Screening crystals of space group P2/m that contain tungsten for a set value of mean nearest-neighbour distance

Which of 12 crystals of space group P2/m that contain tungsten has a mean nearest-neighbour distance of 2.7621 Å, within 0.0300 Å? The mean nearest-neighbour distance is calculated with PET-OMat-S in UPET 0.3.1, one candidate at a time. The mean atomic mass of each candidate is already known and is listed below.

| candidate | mean atomic mass (u) |
|---|---|
| W3MoSi8 | 73 |
| NbWMo2 | 117 |
| IrRu2WO8 | 59 |
| Ir3WO8 | 74 |
| HfWMo2N4 | 76 |
| Ta3WN4 | 98 |
| WMoTeO9 | 46 |
| TaW5 | 183 |
| Ir2RuWO8 | 66 |
| Ti3Al6Ni2W | 51 |
| TiV2WO8 | 38 |
| WMo3N4 | 66 |

Earlier results for crystals of space group P2/m that contain tungsten show that those with a higher mean atomic mass mostly have a larger mean nearest-neighbour distance. This guides the choice.

The calculation for TiV2WO8, the first candidate, yields 1.9672 Å.

A value below the target calls for a higher mean atomic mass. The choice is NbWMo2, whose mean atomic mass is 117 u, and its result is 2.7602 Å.

This is the crystal sought. The search ends after two runs.